Using VASP 6.6.1 with r2SCAN, the minimum direct gap is calculated for one candidate at a time, to find which of 12 crystals that contain arsenic has a value of 1.220 eV, within 0.100 eV. The table below lists the known mean atomic mass for each of the candidates.

```
candidate              mean atomic mass (u)
Al3As2P (P3m1)                           44
ScInAsN (P3m1)                           62
B3AsP2 (I-4m2)                           28
Al5As2P2N (R3m)                          36
NaZnAs (half-Heusler)                    54
ZnSnAsP (R3m)                            72
AlB2As3 (Imm2)                           46
KAs4BrO6 (P6/mmm)                        43
Ga5Sb3As2 (Imm2)                         86
Li6AsPO8 (P23)                           17
GaSb3As4 (R3m)                           92
Al4As3N (P-43m)                          43
```

Among crystals that contain arsenic, the minimum direct gap has mostly been found to decrease as the mean atomic mass becomes higher in earlier results, so this helped decide which candidate to try next.

The search starts with Al5As2P2N, which gives 0.414 eV.

The result lies below the target, so B3AsP2 is tried next, as its mean atomic mass is lower (28 u). It gives 1.268 eV.

The result is within the tolerance, which means this crystal is the answer, found after two runs.